**The maximum atomic spin moment across crystals of space group P4/mmm that contain platinum and how to hit a target**

We search 11 crystals of space group P4/mmm that contain platinum for a maximum atomic spin moment of 1.65 μB, within 0.09 μB, calculating one candidate after another with PBE as implemented in VASP. The structures used here come from a prior relaxation with PBEsol. The density of states near the Fermi level of every candidate is already known from earlier calculations. The table below collects these values.

```
candidate	DOS within 0.2 eV of the Fermi level (states/eV per atom)
Fe2Ni5Pt	0.803
FePt	0.628
CoPt	1.081
AlNi6Pt	1.396
Ni5Pd2Pt	1.555
Fe5CoNiPt	0.966
Fe4Co3Pt	0.716
Cu2PtRh	1.255
FeCo6Pt	1.150
CoNi6Pt	1.442
Mn2Ni5Pt	0.940
```

For crystals of space group P4/mmm that contain platinum, a higher density of states near the Fermi level has mostly gone along with a smaller maximum atomic spin moment in earlier results. That trend guides which candidate to try.

First up is FeCo6Pt, which gives 2.56 μB. With the result above the target, we try CoNi6Pt, whose density of states near the Fermi level of 1.442 states/eV per atom is higher. Its result is 1.78 μB. A straight line through the last two results puts the target at a density of states near the Fermi level of about 1.491 states/eV per atom. Of the remaining candidates, Ni5Pd2Pt (1.555 states/eV per atom) comes closest, and it gives 0.75 μB. Where does this leave the search? Judging by the results and the rule used to choose candidates, the wanted density of states near the Fermi level lies between 1.442 states/eV per atom and 1.555 states/eV per atom. None of the remaining candidates sits in that window, so the search ends after three runs. The best we found was 1.78 μB for CoNi6Pt.